Search for a target bulk modulus among crystals that contain zinc

The search covers 13 crystals that contain zinc, with the goal of a bulk modulus of 79.3 GPa to within 1.0 GPa. Candidates are calculated one by one with Stillinger-Weber as implemented in LAMMPS 22 Jul 2025. For each candidate, the mean nearest-neighbour distance has already been calculated. These values are given in the table that follows.

| candidate | mean nearest-neighbour distance (Å) |
|---|---|
| CdZnS2 (Pmc2_1) | 2.3910 |
| Zn4Te2SeS (P-42m) | 2.4673 |
| Zn5TeSe4 (R3m) | 2.4715 |
| Zn3Cd3Te4SeS (P1) | 2.5656 |
| ZnCd2Se3 (Imm2) | 2.5165 |
| Zn3TeSeS (Imm2) | 2.4575 |
| Zn2Hg6Te6SeS (R3m) | 2.5882 |
| HgZnTe2 (P-4m2) | 2.6894 |
| CdZnS2 (R3m) | 2.3856 |
| HgZnTe2 (R3m) | 2.6784 |
| Zn12Te10SeS (P1) | 2.5468 |
| Zn4Cd4Te5S3 (P3m1) | 2.5518 |
| Zn5Cd3S8 (Pm) | 2.3744 |

The choice is guided by earlier results for crystals that contain zinc, in which a larger mean nearest-neighbour distance was mostly accompanied by a lower bulk modulus.

1. Starting with ZnCd2Se3, the search obtains a bulk modulus of 57.3 GPa.
2. This is too low, so the next candidate should have a smaller mean nearest-neighbour distance: Zn5Cd3S8, with 2.3744 Å. It gives 80.7 GPa.
3. A linear estimate from the last two results suggests a mean nearest-neighbour distance of roughly 2.3829 Å. The closest remaining candidate is CdZnS2 (R3m) (2.3856 Å), which yields 79.2 GPa.

Since this result is within the tolerance of the target value, the search among the candidates is complete.